This search looks for a band gap of 2.71 eV, within 0.05 eV, among 10 crystals that contain arsenic. Each candidate is calculated in turn with B3LYP in VASP. The crystal structures were relaxed beforehand with PBEsol. The following table gives the known mean atomic mass for all candidates.

```
candidate              mean atomic mass (u)
Al2AsP (Pmc2_1)                          40
GaAl3As4 (P-43m)                         56
Al2InAs3 (I-4m2)                         66
Al4As3P (P-43m)                          45
AlIn2As3 (Imm2)                          80
AlBAs2 (R3m)                             47
CaCd2As2 (P-3m1)                         83
Al2In2AsP3 (Amm2)                        56
Al3Ga2InAs6 (Cm)                         65
TiCoAs (half-Heusler)                    61
```

Earlier results for crystals that contain arsenic show that a higher mean atomic mass mostly goes with a smaller band gap. This trend guides the choice of candidates. The first candidate is GaAl3As4. Its band gap comes out as 2.38 eV. The value lies below the target, so we move to a lower mean atomic mass. Al4As3P has 45 u and gives 2.73 eV. This lies within the tolerance, so this crystal is the one looked for.